In this exercise we search among 12 films with (100) faces that contain copper for one whose surface energy is 1.211 J/m² within 0.060 J/m². Each candidate is calculated in turn with EAM in LAMMPS 22 Jul 2025. We start from what earlier calculations have already established, namely the mean nearest-neighbour distance of each candidate, given in the table that follows.

```
candidate      crystal structure    film  mean nearest-neighbour distance (Å)
CoNiCuMo(100)              I-4m2   5.4 Å                               2.5043
Al5Cu(100)                  Cmmm   7.9 Å                               2.6085
Al4CuPt(100)                I422  12.2 Å                               2.5969
NiCu2(100)                  Immm   5.0 Å                               2.4818
AlCu5(100)                  C2/m   6.3 Å                               2.5480
Ni2Cu5(100)                 C2/m   7.9 Å                               2.4830
Cu3Pt(100)                  P2/m   4.2 Å                               2.3894
Al6Cu(100)                  C2/m  16.8 Å                               2.6282
Al4Cu3(100)                 C2/m   8.7 Å                               2.5523
TiCu(100)                 P4/nmm   6.3 Å                               2.5951
Co2NiCu(100)              I4/mmm   5.1 Å                               2.4880
TiAl2Cu(100)                Imm2   4.1 Å                               2.6898
```

For films with (100) faces that contain copper, earlier results indicate that mean nearest-neighbour distance and surface energy mostly run against each other. A larger mean nearest-neighbour distance tends to mean a smaller value of surface energy, and we let this steer the search.

For TiCu(100), our first candidate, the result is 1.689 J/m².

We are above the target and therefore move to a larger mean nearest-neighbour distance. For Al6Cu(100), at 2.6282 Å, we find 0.950 J/m².

If the last two results are joined by a straight line, the target falls at a mean nearest-neighbour distance of about 2.6165 Å. The remaining candidate closest to this is Al5Cu(100), with 2.6085 Å, and we find 1.019 J/m².

The value lies below the target, so the next candidate should have a smaller mean nearest-neighbour distance. We take Al4CuPt(100), with 2.5969 Å, and obtain 1.253 J/m².

We have therefore found the crystal we were looking for, after four runs in total.